Which of these 9 crystals that contain zinc has an elastic constant C11 of 88.79 GPa, within 6.00 GPa? We calculate the elastic constant C11 for one candidate at a time, using SevenNet-l3i5 in SevenNet.

Each candidate's volume per atom is known from earlier calculations, as shown in this table:

```
candidate             volume per atom (Å³)
LiZnCu2 (P4/mmm)                     12.76
Na4ZnTe2Cl2 (I4/mmm)                 27.70
MgZnSe2 (P3m1)                       25.38
CaZnO2 (R3m)                         15.13
Zn2CdHg3Te6 (P3m1)                   34.39
Mg3ZnO4 (R-3m)                        9.78
VZn3 (Cu3Au type)                    14.07
CaZn2Ga2 (P4/nmm)                    19.48
Mg3Zn4O7 (R3m)                       12.35
```

Earlier results tell us something useful about crystals that contain zinc: when the volume per atom is larger, the elastic constant C11 is mostly lower. This guides which candidate we pick.

The first candidate is VZn3, which gives 158.76 GPa. To bring the value down, we go to a crystal with a larger volume per atom: CaZn2Ga2, at 19.48 Å³. This gives 74.15 GPa. Since the result is too low, the next candidate should have a smaller volume per atom. We take CaZnO2 (15.13 Å³) and get 128.73 GPa. Here the search comes to an end without a hit. To see why, look at the range: based on what we have computed and the rule behind the search, the volume per atom should sit between 15.13 Å³ and 19.48 Å³. Every candidate still left lies outside it. Of the crystals we did compute, CaZn2Ga2 came closest, with 74.15 GPa.